We wanted to find the biaxial strain in the (0001) plane at which Al3AsP2 (P3m1) had an electronic permittivity of 8.77, give or take 0.01. For that we ran PBE in Quantum ESPRESSO 7.5. Only the settings 0, +0.8, +1.6 and +2.4 % are admissible for the calculations.

Our first try was at +0.8 %, which came out at 8.64. The value was below the target, but a single point did not show the direction, so we tried +1.6 % next and got 8.70. Joining the last two results with a straight line pointed to about +2.53 % for the target. The run at +2.4 %, the nearest available setting, gave 8.77. So we had hit the target within the tolerance and stopped.